At which biaxial strain in the (10-10) plane does the band gap of Y6ScInN8 (R-3m) reach 0.235 eV, within 0.006 eV? Calculations with PBEsol in VASP are used to answer this question. Calculations are available only at the following settings: -3, -2, -1 and 0 %.

The first run, at 0 %, gives 0.321 eV. With the extreme setting of the first run giving too high a result, every remaining candidate lay on a single side of it. Of these, −2 % was tried next, and the calculation returned 0.239 eV. With 0.239 eV at −2 %, the target of 0.235 eV is reached, and two runs have been made in total.